The question is which biaxial strain in the (0001) plane brings the mean nearest-neighbour distance of Zr3Hf2TaN6 (P3m1) to 2.19 Å, within 0.01 Å. Calculations with AM05 in SIESTA 5.4.2 answer it. The available settings are limited to -4.5, -3, -1.5 and 0 %.

The search begins at 0 %, with a result of 2.24 Å. The last result was too high. Given that stretching a crystal usually moves its atoms apart, −3 % is chosen next. It yields 2.21 Å.

From a straight line through the two latest results, the target is expected near −5.0 %. At −4.5 %, the nearest setting available, the result is 2.19 Å. The result lies within tolerance. Total: three runs.